Finding the strain along [1-100] under uniaxial stress that gives AuPd (R-3m) a chosen Fermi velocity

We want to find the strain along [1-100] under uniaxial stress at which AuPd (R-3m) has a Fermi velocity of 4.99 ×10⁵ m/s, within 0.01 ×10⁵ m/s. To find it, we use calculations with PBE, carried out in GPAW 26.7.0. Calculations are available only at the following settings: -1.2, 0, +1.2 and +2.4 %.

Our starting point is +2.4 %, which gives 4.82 ×10⁵ m/s. Since the first run already sat at one end of the range of settings and its value was too low, the remaining candidates all lie on one side of it. Of these, 0 % comes next, and it gives 4.97 ×10⁵ m/s.

We are closer now, though not yet there, so we go on in the same direction to -1.2 %. This gives 4.99 ×10⁵ m/s. With this, the target of 4.99 ×10⁵ m/s is met within the tolerance, and the search is complete.